Finding the share of Si replaced by Al that gives Si7Ge (Cm) the lattice parameter a we want

Suppose we want the lattice parameter a of Si7Ge (Cm) to be 14.63 Å, give or take 0.04 Å. What share of Si replaced by Al is needed? Calculations with r2SCAN, using GPAW, will tell us. We are limited to a fixed set of settings here, namely 0, 3.57, 7.14 and 14.29 %, so no other values can be chosen.

We begin at 0 %, which gives 14.39 Å. Our first run sat at one end of the range of settings, and the value it gave was too low. The only way forward is towards the other end, so we try 7.14 % next and obtain 14.55 Å. The last step went the right way but not far enough, so we go further, to 14.29 %. This gives 14.73 Å. So no available setting is close enough. The target of 14.63 Å lies between the results of the neighbouring settings 7.14 % and 14.29 %, both outside the tolerance. We report 7.14 % as the closest, with 14.55 Å, and note that a straight line between the two results reaches the target at about 10.3 %.

The runs discussed above are collected in the table below, in the order in which they were carried out.

\begin{tabular}{lr}
\hline
share replaced (\%) & a (Å) \\
\hline
0 & 14.39 \\
7.14 & 14.55 \\
14.29 & 14.73 \\
\hline
\end{tabular}